### The share of As replaced by Sb needed for a chosen lattice parameter c in SnAs (rock salt)

For SnAs (rock salt), which share of As replaced by Sb brings the lattice parameter c to 5.95 Å, within 0.02 Å? We calculate it with PBE, using VASP. Only 0, 33.3, 66.7 and 100 % are possible settings for a run here.

The first calculation is at 100 %, and it gives 6.20 Å.

The first run used an end of the available range and gave a value above the target. Only settings on one side remain, so 33.3 % is run next. It gives 5.96 Å.

That lands within the tolerance around the target 5.95 Å, and we stop.